At which strain along [010] under uniaxial stress does the transverse strain of MoTe2 (P2_1/m) reach -0.209 %, within 0.050 %? This is answered by calculations with rev-vdW-DF2 in VASP. Within this protocol, a run can be made at each of -1, -0.5, +0.5 and +1 %, and at no setting outside this list.

The first run, at -1 %, gives 0.570 %. Because a crystal that is stretched in one direction usually shrinks across it, a result that is too high tells us which side to search next. The protocol takes -0.5 % and obtains 0.252 %. Assuming a straight-line dependence through the last two runs, the target would be met at about +0.22 %. At +0.5 %, the nearest available setting, the result is -0.222 %. The deviation from the target is now within the tolerance. The search therefore ends after three runs.